This search looked for the strain along [11-20] under uniaxial stress that gave W4TeS7 (P3m1) a density of 8.578 g/cm³, within 0.020 g/cm³. The density was calculated with GFN1-xTB, using tblite 0.8.0. For this question, the available settings were -3, -1.5, 0, +1.5 and +3 %, and each run used one of these values.

A first run was made at 0 %. It gave 8.718 g/cm³. At this point the value was too high. From physics, stretching a crystal usually lowers its density. Following this, +3 % was run next and gave 8.538 g/cm³. The results at 0 % and +3 % were on either side of the target, so a run was made at +1.5 % in between. It gave 8.625 g/cm³. The results for +1.5 % and +3 %, two neighbouring settings, bracketed 8.578 g/cm³, but neither was close enough. The search therefore ended without a match. +3 % was the closest, giving 8.538 g/cm³, and a straight line between the two points crossed the target near +2.3 %.